# Setting the mean nearest-neighbour distance of Ga2AsP (Cm) through the biaxial strain in the (100) plane

This section determines, by calculation with PBEsol in VASP 6.6.1, the biaxial strain in the (100) plane that gives Ga2AsP (Cm) a mean nearest-neighbour distance of 2.343 Å to within 0.002 Å. At settings other than -3, -2, -1 and 0 %, no runs could be done.

A first run is made at 0 %. It gives 2.377 Å. The current result is too high, and stretching a crystal usually moves its atoms apart. This fixes the side on which the next setting is chosen. At −2 % the calculation gives 2.356 Å.

By a linear estimate based on the last two runs, the target lies at about −3.2 %. The next run is therefore at −3 %, with the result 2.344 Å. With this value the tolerance is met, and the search is complete.